We search 10 crystals of space group R-3 for a refractive index of 2.18, within 0.04, and calculate the refractive index for one candidate at a time with PBEsol in Quantum ESPRESSO 7.5. Each candidate's band gap is known from earlier calculations. The values are as follows.

```
candidate  band gap (eV)
AlInF6              5.27
TiZnO3              3.07
TiGeO3              1.12
MgTiO3              3.63
CsAsF6              5.10
CaMgC2O6            5.07
Ca3WO6              3.40
Li3AlH6             3.35
SrSnO3              2.85
Ba2TaBiO6           2.51
```

The choice follows a trend from earlier results. In crystals of space group R-3, the refractive index is mostly lower when the band gap is larger. We start with CsAsF6, whose refractive index comes out at 1.44. With the result below the target, we turn to a smaller band gap. The candidate Ba2TaBiO6 has a band gap of 2.51 eV and gives 2.37. We fit a straight line to the last two results and obtain a band gap of about 3.04 eV for the target. The closest remaining candidate, TiZnO3 with 3.07 eV, gives 2.42. Instead of approaching the target, the result for TiZnO3 moves away from it. So the band gap is only part of the picture, and we carry on. Since the last value is too high, the next candidate is MgTiO3, with a larger band gap of 3.63 eV. We obtain 2.18. This matches 2.18 within the tolerance, so the search ends here after four runs.